Here the biaxial strain in the (11-20) plane is varied until the strain normal to the plane of GeSn2Te3 (P-3m1) comes to 1.772 %, allowing 0.200 % either way. Each run is a PBEsol calculation in the unnamed code. Of all the settings one might want, only -2, -1, +1 and +2 % can actually be computed.

The first calculation is at +1 % and yields −0.716 %. The value so far is too low. Since a crystal that is stretched in a plane usually gets thinner across it, the next setting to try is −1 %, which gives 0.778 %. Drawing a straight line through the last two points puts the target near −2.3 %. I used −2 %, the closest available setting, and got 1.738 %. This result is close enough to 1.772 %, and the search ends after three runs.

Here are all the runs described above, in the order they were made:

```
strain (%)  normal strain (%)
1                      −0.716
−1                      0.778
−2                      1.738
```